Task: search 9 crystals with the cubic perovskite structure that contain oxygen for an elastic constant C12 of 103.00 GPa within 3.00 GPa, running PET-OMat-S in UPET for one candidate at a time. From earlier calculations, the candidates have the following values of mean nearest-neighbour distance.

```
candidate  mean nearest-neighbour distance (Å)
KBiO3                                     2.32
LaTlO3                                    2.33
ScAlO3                                    1.97
RbBiO3                                    2.35
SrHfO3                                    2.24
BaTaO3                                    2.23
KTaO3                                     2.18
CsBiO3                                    2.39
YTiO3                                     2.11
```

Earlier results for crystals with the cubic perovskite structure that contain oxygen show mean nearest-neighbour distance and elastic constant C12 mostly moving in opposite directions: a larger mean nearest-neighbour distance, a lower elastic constant C12. The next candidate is chosen accordingly.

The search begins with KBiO3, giving 12.77 GPa.

Too low, so the next pick has a smaller mean nearest-neighbour distance: ScAlO3, 1.97 Å, giving 117.62 GPa.

To bring the value down, we choose a larger mean nearest-neighbour distance. YTiO3 has 2.11 Å and gives 102.61 GPa.

The search ends here: this crystal is the one sought, after three runs.